At which pressure does the density of Si (diamond) reach 2.397 g/cm³, within 0.007 g/cm³? We answer this with calculations using PBEsol in ABINIT. Runs are available at 0, 1.5, 3, 4.5 and 6 GPa and at no other settings.

We start at 0 GPa and get 2.329 g/cm³. The value so far is too low. We know that pressure raises the density, so the next setting to try is 1.5 GPa. It gives 2.365 g/cm³. The straight line through our last two points crosses the target near 2.8 GPa. Running at 3 GPa, the closest setting, gives 2.400 g/cm³. We are now close enough to the target of 2.397 g/cm³, and the search is complete after three runs.

To close this part, the following table gathers all the runs in the order they were carried out.

| pressure (GPa) | density (g/cm³) |
|---|---|
| 0 | 2.329 |
| 1.5 | 2.365 |
| 3 | 2.400 |